# Tuning the volume per atom of CdSe (zinc blende) by biaxial strain in the (001) plane

At which biaxial strain in the (001) plane does the volume per atom of CdSe (zinc blende) come to 30.00 Å³, within 0.03 Å³? Calculations with PBE, run in VASP, are used to settle this. The available settings are -1, 0, +1 and +2 %, and runs at any other setting are not possible.

The first run, at 0 %, gives 29.82 Å³.

The value obtained so far is too low. Because stretching a crystal usually gives it more volume, the search moves to +2 %, which gives 30.14 Å³.

From the last two points, a linear estimate places the target at roughly +1.1 %. The run at +1 %, the closest setting on offer, returns 29.99 Å³.

The value is close enough to the target, and the workflow ends the search at this point.

All of these runs are collected in the following table, in the sequence in which they were carried out.

```
strain (%)  volume per atom (Å³)
0                          29.82
2                          30.14
1                          29.99
```